## Value of the biaxial strain in the (001) plane for a chosen volume per atom in Al4As3P (Pmm2)

Which biaxial strain in the (001) plane gives Al4As3P (Pmm2) a volume per atom of 22.804 Å³, within 0.040 Å³? Runs with PBEsol in VASP settle the question. Calculations are available only at the following settings: 0, +1, +2 and +3 %.

The run at +2 % comes first and gives 22.687 Å³. Because stretching a crystal usually gives it more volume and the value so far is too low, +3 % is the setting to try next. It gives 22.876 Å³. No available setting meets the target of 22.804 Å³. The results for the neighbouring settings +2 % and +3 % bracket it, but neither lies within the tolerance. The closest is +3 %, with 22.876 Å³. A straight line between the two results reaches the target at about +2.6 %.